Calculations with PBEsol in Quantum ESPRESSO were used to find the biaxial strain in the (0001) plane that brought the bulk modulus of Al2GaN3 (P3m1) to 211 GPa, within 2 GPa. Settings available for the runs: -3, -2, -1 and 0 %. Nothing in between could be run.

First run at 0 %: 198 GPa.

The result of the first run, made at an end of the range of settings, was too low. That left only the settings on one side. −1 % was tried next and gave 211 GPa.

That met the target within the tolerance. The search was closed after two runs.